**What share of Si replaced by Ge gives PtSi (Pnma) the formation energy we are after**

The question is simple: for which share of Si replaced by Ge does the formation energy of PtSi (Pnma) come to -0.46 eV/atom, within a margin of 0.01 eV/atom? Calculations with PBE in VASP supply the answer. The calculations can only be run at a fixed set of settings, however: 0, 25, 50, 75 and 100 %.

A first calculation at 50 % comes out at -0.55 eV/atom. This is below the target, but one run alone cannot say in which direction to move. A second run at 25 % gives -0.61 eV/atom. The last change made matters worse, so we switch to the other side and run at 75 %. The result is -0.51 eV/atom. If the last two results are joined by a straight line, the target lies at about 100 %. The nearest setting available, 100 %, gives -0.46 eV/atom. Close enough to the target of -0.46 eV/atom, that result ends the search.

The table below lists every calculation described above, in the order in which it was carried out.

```
share replaced (%),formation energy (eV/atom)
50,-0.55
25,-0.61
75,-0.51
100,-0.46
```